At which pressure does the density of HfTi3Si6Ge2 (P2) come to 6.035 g/cm³, within 0.020 g/cm³? Calculations with PBE in VASP answer this. The available settings are limited to 0, 3, 6 and 12 GPa, and no runs are possible between or beyond them.

The first run, at 0 GPa, gives 5.790 g/cm³. The value so far is too low. Since pressure raises the density, the next run moves to 3 GPa, which gives 5.919 g/cm³. The straight line through the last two points crosses the target at about 5.7 GPa. Running at 6 GPa, the closest available setting, gives 6.038 g/cm³. This meets the tolerance, and no further runs are needed.